The question is which of 10 crystals that contain hafnium has a minimum direct gap of 1.415 eV, within 0.200 eV. The minimum direct gap is calculated for one candidate at a time with r2SCAN+D3(BJ) in the unnamed code.

The formation energy of each candidate, known from earlier calculations, is listed in the table below.

```
candidate           formation energy (eV/atom)
Hf2TiSe4S2 (C2/m)                        -1.57
HfSiS4 (I4_1/amd)                        -1.25
HfO2 (P4_2/nmc)                          -3.79
HfZnO3 (R-3)                             -2.85
Hf2InPt2Sb (I-42d)                       -1.03
Sr2HfSnO6 (I4/m)                         -3.13
Hf2SeS3 (Cm)                             -1.81
HfSiO4 (I4_1/amd)                        -3.49
ZrHf3Se3S5 (Cm)                          -1.76
Hf3SeS5 (R3)                             -1.83
```

For crystals that contain hafnium, earlier results indicate that the minimum direct gap is mostly smaller when the formation energy is higher. This trend was applied when selecting candidates. For Hf3SeS5, the first candidate, a minimum direct gap of 1.792 eV is calculated. Too high a value is found, so the search moves to a higher formation energy. For Hf2TiSe4S2, with -1.57 eV/atom, 0.475 eV is obtained. Following a straight line through the last two results, a formation energy of about -1.76 eV/atom should fit. ZrHf3Se3S5, with -1.76 eV/atom, is the nearest remaining and gives 0.948 eV. Fitting a straight line to the last two results gives a formation energy of about -1.95 eV/atom. So Hf2SeS3 is next, at -1.81 eV/atom. Its result is 1.202 eV. Search outcome: no match. According to the guiding rule and the values computed so far, the wanted crystal should have a formation energy in the range -1.83 eV/atom to -1.81 eV/atom. No candidate left untested falls within this range. The closest value, 1.202 eV, was given by Hf2SeS3.